# Search for a target effective electron mass among crystals that contain oxygen

Which of 12 crystals that contain oxygen has an effective electron mass of 1.192 mₑ, within 0.040 mₑ? To answer this, the effective electron mass is calculated for one candidate at a time with LDA in SIESTA. The geometries come from an earlier relaxation with PBEsol.

Each candidate's band gap, from earlier calculations, appears in the table below.

```
candidate       structure  band gap (eV)
MgTa2O6           P-42_1m            3.0
HfSnO4               Pmmm            1.7
Ba2Sr2ZrHf3O12       P4mm            3.4
TiSi3O8              R-3m            4.2
ScTaPb2O6            Pmm2            2.5
ZrHfGe2O8           I-4m2            4.1
ZrHfO4             I4_1/a            4.1
Mg2TiGeO6              R3            3.2
Mg5SnO6                Cm            1.8
BaSc2HfO6          P4/mmm            1.5
HfSiGe2O8            Pmmm            1.3
ZnSnO3               C2/m            1.4
```

Guided by earlier results for crystals that contain oxygen, in which a larger band gap mostly came with a larger effective electron mass, the search picks its candidates accordingly.

As a starting point, Mg2TiGeO6 is calculated, giving an effective electron mass of 1.273 mₑ.

Since the result exceeds the target, the next candidate is MgTa2O6, with a smaller band gap of 3.0 eV. Its result is 1.201 mₑ.

Since its value falls within the tolerance, this crystal is the one sought.